# Finding the biaxial strain in the (001) plane that gives Li4TeSeO8 (Amm2) a chosen band gap

For Li4TeSeO8 (Amm2), the band gap should reach 2.992 eV, within 0.006 eV. The biaxial strain in the (001) plane needed is found with SCAN in VASP. The crystal structures come from an earlier relaxation with PBEsol. Calculations are available only at -3, -1.5, 0, +1.5 and +3 %.

The first run, at 0 %, gives 2.976 eV. The value is too low. With one run the direction is unknown, so a second is made at −3 %, giving 2.863 eV. Reversing direction, a run at +1.5 % gives 3.005 eV. The target of 2.992 eV falls between the results for the adjacent settings 0 % and +1.5 %, and neither is within the tolerance. Interpolation gives about +0.8 %. Of the settings available, +1.5 % is closest, with 3.005 eV.